## Screening crystals of space group Pm-3m for a chosen minimum direct gap

In this section I try to find which of 10 crystals of space group Pm-3m has a minimum direct gap of 3.59 eV to within 0.08 eV, calculating the minimum direct gap of one candidate after another with LDA in SIESTA.

The volume per atom of each candidate is already known from earlier calculations and is listed in the table below.

| candidate | volume per atom (Å³) |
|---|---|
| Sr3CaSe4 | 28.02 |
| Mg3AsH3 | 16.52 |
| Mg3SbH3 | 19.87 |
| Mg3CdO4 | 10.39 |
| Ba3SrTe4 | 39.30 |
| Mg3ZnO4 | 9.21 |
| Sr4Te3Se | 33.32 |
| Mg3PH3 | 15.44 |
| Mg3H3N | 10.44 |
| Ca4Te3Se | 28.67 |

Since earlier results for crystals of space group Pm-3m show that a larger volume per atom generally comes with a smaller minimum direct gap, this was used as a guide in the search.

The first calculation was done for Ba3SrTe4, and the result is 1.76 eV. As this is too low, a crystal with a smaller volume per atom was needed, so Mg3PH3 (volume per atom of 15.44 Å³) came next and gave 2.37 eV. Because the last result is too low, Mg3ZnO4 was taken next, as its volume per atom of 9.21 Å³ is smaller, and the calculation gives 3.64 eV. As this falls within the allowed deviation from 3.59 eV, this crystal is the one that was sought, and the search stopped here.